This entry searches 11 crystals that contain zirconium for a maximum zone-centre phonon frequency without LO shift of 762.2 cm⁻¹. A deviation of 20.0 cm⁻¹ is accepted. Each candidate is calculated in turn with SevenNet-l3i5+D3(BJ) in SevenNet 0.13.0. The following table lists each candidate with its mean atomic mass.

```
candidate   structure  mean atomic mass (u)
ZrTiPb2O6        Imm2                 64.95
ZrIn2PbO6         R32                 62.41
SrCaZr2O6      P4/mmm                 40.61
Zr4HfO10       I4/mmm                 46.89
ZrHfI4Cl4          P2                 91.91
ZrHfO4           Cmmm                 55.62
ZrPbBr6          P312                 97.23
ZrHfPb2O6         R3m                 78.01
ZrAl2PbO6         R32                 44.84
BaCaZrTiO6      F-43m                 41.25
ZrTiPb2O6        Pmm2                 64.95
```

For crystals that contain zirconium, the mean atomic mass and the maximum zone-centre phonon frequency without LO shift tend to move in opposite directions. A higher mean atomic mass usually means a lower maximum zone-centre phonon frequency without LO shift. The search uses this pattern.

1. For ZrPbBr6, the first candidate, the maximum zone-centre phonon frequency without LO shift is 213.4 cm⁻¹.
2. The result falls short. Next comes ZrAl2PbO6, with a lower mean atomic mass of 44.84 u. The calculation gives 761.8 cm⁻¹.

This crystal meets the target of 762.2 cm⁻¹. The search ends here.